### Screening crystals that contain hydrogen for a specified effective hole mass

For 10 crystals that contain hydrogen, the aim was to find one with an effective hole mass of 0.263 mₑ, within 0.030 mₑ. The effective hole mass was obtained one candidate at a time, with PBEsol in Quantum ESPRESSO 7.5. From earlier calculations, the following values of band gap are available for the candidates:

| candidate | structure | band gap (eV) |
|---|---|---|
| CsRb3H4 | Pm-3m | 2.251 |
| CsCaH3 | cubic perovskite | 2.882 |
| Li4HI3 | Pm-3m | 3.310 |
| LaYH6O6 | P-6 | 3.696 |
| Mg3CdH6F2 | Amm2 | 2.565 |
| Li2HF | C2/m | 4.806 |
| CsH | rock salt | 2.051 |
| BaAsH | R3m | 0.466 |
| CsHF2 | I4/mcm | 6.585 |
| NaLiB2H8 | Amm2 | 6.344 |

Earlier results for crystals that contain hydrogen show that those with a larger band gap mostly have a larger effective hole mass, and this was used to guide the choice of candidates. The first calculation was done for CsHF2 and gave an effective hole mass of 2.564 mₑ. Too high a result was obtained, and the next candidate, BaAsH, was picked for its smaller band gap of 0.466 eV. Its result is 0.258 mₑ. This lies within the tolerance, and the search was stopped after two runs, with this crystal as the result.